At which biaxial strain in the (0001) plane does the density of WMoSe2S2 (P-6m2) reach 7.11 g/cm³, within 0.02 g/cm³? This is determined here through optB86b-vdW calculations in VASP. Results can be obtained at 0, +1.2, +2.4 and +3.6 %. Intermediate or additional settings are not available.

The search begins at 0 %, which gives 7.25 g/cm³. At this stage the result is too high. It is known that stretching a crystal usually lowers its density. The search therefore moves to +1.2 %, where the value is 7.11 g/cm³. With this result inside the tolerance, the search stops.